Crystals that contain titanium: finding a crystal by its formation energy

Task: pick out, from 11 crystals that contain titanium, one with a formation energy of −0.639 eV/atom (within 0.070 eV/atom). The formation energy comes from optB88-vdW runs in CP2K, one crystal per run.

Each candidate's mean nearest-neighbour distance is already known from earlier work. Here they are.

| candidate | structure | mean nearest-neighbour distance (Å) |
|---|---|---|
| Ti3W2Si3 | P6_3/mcm | 2.55 |
| ZrHfTi6N8 | P2/m | 2.15 |
| Ti4Te3SeC2 | Amm2 | 2.37 |
| TiH2 | fluorite | 1.92 |
| TiTa2N3 | P-6 | 2.07 |
| TiTa2MoS8 | Pmm2 | 2.45 |
| TiTa3C4 | Pmmm | 2.20 |
| TiNbWSi6 | P2 | 2.55 |
| TiWTe2S2 | P-6m2 | 2.62 |
| TiZn | CsCl type | 2.72 |
| Hf3Ti2NbN6 | C2/m | 2.18 |

Earlier results for crystals that contain titanium show a pattern. Those with a larger mean nearest-neighbour distance mostly have a higher formation energy. This guides our choice.

1. The first candidate is TiTa2MoS8. Its formation energy comes out at −1.271 eV/atom.
2. A larger mean nearest-neighbour distance should bring the value up. So we try TiZn, at 2.72 Å. The result is −0.192 eV/atom.
3. A straight line through the last two results puts the target at a mean nearest-neighbour distance of about 2.61 Å. Of the candidates left, TiWTe2S2 comes nearest, at 2.62 Å, and it gave −0.660 eV/atom.

The search ends here. This crystal is the one.